The task is to identify, among 13 crystals that contain nickel, one with an elastic constant C12 of 220.7 GPa within 6.0 GPa. Calculations with PBE in CP2K are carried out for one candidate at a time.

Earlier calculations give the following values of the formation energy for the candidates.

```
candidate              formation energy (eV/atom)
Al2NiRu (P4/mmm)                           −0.678
NiPtRu2 (P4mm)                              0.011
NiW3 (Fm-3m)                                0.266
AlNi2Mo (Heusler)                          −0.197
VNiSi (half-Heusler)                       −0.333
LaNi2PbS6 (Fm-3m)                          −0.570
HfNiGe (half-Heusler)                      −0.743
ZrNiGe (half-Heusler)                      −0.781
CoNiSi (half-Heusler)                      −0.019
Ni3SnPbS2 (R-3m)                           −0.328
CoNi2Ge6 (I4/mmm)                          −0.106
HfNiSi (half-Heusler)                      −0.819
NiMo3 (Cu3Au type)                          0.114
```

Earlier results for crystals that contain nickel show that those with a higher formation energy mostly have a higher elastic constant C12, and this guides the choice of candidates.

1. The first candidate is CoNi2Ge6, whose elastic constant C12 comes out as 81.7 GPa.
2. The result lies below the target. Accordingly, NiW3 was selected, whose formation energy of 0.266 eV/atom is higher. Its calculation yielded 261.7 GPa.
3. The last two results, taken on a straight line, point to a formation energy of approximately 0.181 eV/atom. This is best matched among the remaining crystals by NiMo3, with 0.114 eV/atom. The result was 220.5 GPa.

As this agrees with the target of 220.7 GPa, the crystal in question is the one sought, found after three runs.